The aim is to find the biaxial strain in the (110) plane that brings the density of BaSr2Ge3O9 (P4/mmm) to 6.40 g/cm³, within 0.02 g/cm³. We answer this with r2SCAN in VASP 6.6.1. The available settings are limited to 0, +1.5, +3 and +4.5 %.

Our starting point is 0 %, with a result of 6.56 g/cm³.
We know that stretching a crystal usually lowers its density. As the present value is too high, the search continues with +1.5 % and obtains 6.41 g/cm³.
The search therefore ends after two runs, since the result falls within the tolerance.